# Search over biaxial strain in the (10-10) plane for the Fermi velocity of NbP (WC type)

This section finds, by optB88-vdW calculations in SIESTA 5.4.2, the biaxial strain in the (10-10) plane at which the Fermi velocity of NbP (WC type) comes within 0.020 ×10⁵ m/s of 2.964 ×10⁵ m/s. Calculations are available only at -2.25, -1.5, -0.75 and 0 %.

At −2.25 %, the calculation yields 3.229 ×10⁵ m/s.

Run 1 was placed at a boundary setting and returned a value above the target. All remaining candidates lie on one side of it. The next run, at −0.75 %, returned 2.975 ×10⁵ m/s.

The deviation from the target 2.964 ×10⁵ m/s is within the tolerance, so the search stops here.